**Finding the thickness of a film with (100) faces that gives NaCuSe (P4/nmm) a wanted mean nearest-neighbour distance**

For NaCuSe (P4/nmm), we look for the thickness of a film with (100) faces that brings the mean nearest-neighbour distance to 2.59 Å, within 0.01 Å. Each setting is calculated with SevenNet-l3i5, using SevenNet. Possible runs are restricted to the settings 4, 6, 8.1 and 10.1 Å.

We start at 6 Å and obtain 2.57 Å. That is lower than wanted, but from one run the direction is unclear. A run at 4 Å gives 2.56 Å.

The last step went the wrong way, so the next run is at 8.1 Å, on the other side. It gives 2.59 Å. That is close enough to the target 2.59 Å, and the search ends after three runs.